A screen of crystals that contain phosphorus by shear modulus

The question here is which of 13 crystals that contain phosphorus reaches a shear modulus of 67.3 GPa, give or take 2.0 GPa. We calculated the shear modulus one candidate at a time, using PET-OMat-S in UPET.

For each candidate, the volume per atom is known from previous calculations:

| candidate | structure | volume per atom (Å³) |
|---|---|---|
| TaCrMo2P4 | Pmm2 | 14.32 |
| Al2AsP | P4/mmm | 17.52 |
| LiMgP | P-62m | 15.88 |
| ZnAlPS | R3m | 20.53 |
| Al4In2As3P3 | P3m1 | 23.96 |
| Al2In2As3P | Pmm2 | 25.57 |
| ZnRhP2 | R3m | 19.09 |
| Al3GaP2N2 | Pm | 15.19 |
| Hf3Ru3BiP2 | P-6 | 16.88 |
| CsFeMoP2 | I-4m2 | 23.05 |
| AlGaInP3 | Pmm2 | 22.60 |
| CdCuGe2P4 | I-4 | 21.02 |
| Al3BSbP3 | P3m1 | 20.28 |

For crystals that contain phosphorus, a larger volume per atom usually goes along with a lower shear modulus, based on earlier results. This helped us choose the next candidate.

First we calculated Al3BSbP3: 34.9 GPa. The result is too low. LiMgP, with a volume per atom of 15.88 Å³, is a candidate with a smaller volume per atom, and it gives 43.1 GPa. Since this is too low, the next candidate should have a smaller volume per atom. We chose TaCrMo2P4 (14.32 Å³) and got 121.7 GPa. A straight line through the last two results puts the target at a volume per atom of about 15.40 Å³. Of the candidates left, Al3GaP2N2 comes nearest (15.19 Å³), and it gives 66.3 GPa. So this is the crystal we were looking for.